## Which biaxial strain in the (110) plane gives ZrGeO4 (I4_1/a) the wanted band gap

This section looks for the biaxial strain in the (110) plane at which the band gap of ZrGeO4 (I4_1/a) is 3.837 eV, within 0.003 eV. All runs use PBE in GPAW 26.7.0. PBEsol was used beforehand to relax the crystal structures. Calculations can be carried out only at the following settings: -1.2, 0, +1.2 and +2.4 %.

At 0 %, the first run gives 3.830 eV. A second run at +1.2 % is needed, as the value is too low and one point does not show the direction. It gives 3.732 eV. The last step went the wrong way, so the next run is at -1.2 %, on the other side. It gives 3.838 eV. This is within the tolerance of the target, and the search ends. By interpolation, the setting for exactly 3.837 eV is about -1.05 %.